We seek, among 13 crystals that contain oxygen, a crystal with a band gap of 4.910 eV to within 0.200 eV. Each candidate is calculated in turn with r2SCAN, using the unnamed plane-wave code. The table below gives the formation energy of every candidate, taken from earlier calculations.

```
candidate,formation energy (eV/atom)
ScAlIn2O6 (P-6m2),-2.641
ZrSiGe2O8 (Pmmm),-2.361
NaLi3Cu4O4 (Imm2),-1.206
ThZr2O6 (C2/m),-3.826
ZnPt3O4 (Pm-3n),-0.559
BaSn2PbO6 (P4/mmm),-2.004
Ba2LaTaO6 (Fm-3m),-3.353
TiPbBi2O6 (Pmm2),-1.750
Hf2CO (R3m),-1.548
Ba2SrFe3O9 (P-3m1),-2.219
Cu6SiO8 (F-43m),-0.695
MgZnSiGeO6 (R3),-2.355
Si3SnO8 (P-4m2),-2.544
```

Earlier results for crystals that contain oxygen show that those with a higher formation energy mostly have a smaller band gap. This guides the choice among the candidates.

1. The first candidate is Cu6SiO8, whose band gap comes out as 0.235 eV.
2. This is too low, so a crystal with a lower formation energy comes next: ScAlIn2O6, whose formation energy is -2.641 eV/atom. It gives 2.862 eV.
3. The value is below the target, and the next candidate is therefore ThZr2O6, whose formation energy of -3.826 eV/atom is lower. Its result is 5.020 eV.

With this value inside the tolerance, the crystal in question has been found.